From 14 crystals of space group I-4, find one with a band gap of 2.78 eV, to within 0.10 eV. Candidates are calculated singly with r2SCAN in GPAW 26.7.0.

Already available for every candidate is its mean atomic mass:

| candidate | mean atomic mass (u) |
|---|---|
| ZnBePb2As4 | 98.56 |
| CuAuRe2O8 | 63.41 |
| Cd2SiSnAs4 | 83.91 |
| AlGaAg2Se4 | 78.54 |
| GaCuSiSe4 | 68.18 |
| Si9Pb | 46.00 |
| GeSnO4 | 42.56 |
| GaInHgSe4 | 100.15 |
| HfZnCu2S4 | 62.40 |
| TiSiO4 | 23.32 |
| CuAg2PSe4 | 78.27 |
| In2CdTe4 | 121.78 |
| BaSrCaWO6 | 54.49 |
| Cu2HgSiTe4 | 108.27 |

Among crystals of space group I-4, a higher mean atomic mass has mostly gone with a smaller band gap in earlier results, so the search uses this as a guide.

1. The search begins with CuAuRe2O8, which gives 0.79 eV.
2. To bring the value up, TiSiO4 is taken next, since its mean atomic mass is lower (23.32 u). The result is 4.58 eV.
3. Drawing a straight line through the last two results gives a mean atomic mass of about 42.36 u for the target. Next, then, is GeSnO4 (42.56 u), with 3.52 eV.
4. By a linear estimate from the last two results, the target lies at a mean atomic mass near 55.99 u. Closest among the rest is BaSrCaWO6, at 54.49 u, which gives 3.50 eV.
5. Above the target: a higher mean atomic mass is needed, and HfZnCu2S4, at 62.40 u, gives 1.53 eV.

Based on the results so far and the search rule, the mean atomic mass of the wanted crystal should lie between 54.49 u and 62.40 u. None of the untried candidates has a value there, so the search stops without a result. The closest value, 3.50 eV, belongs to BaSrCaWO6.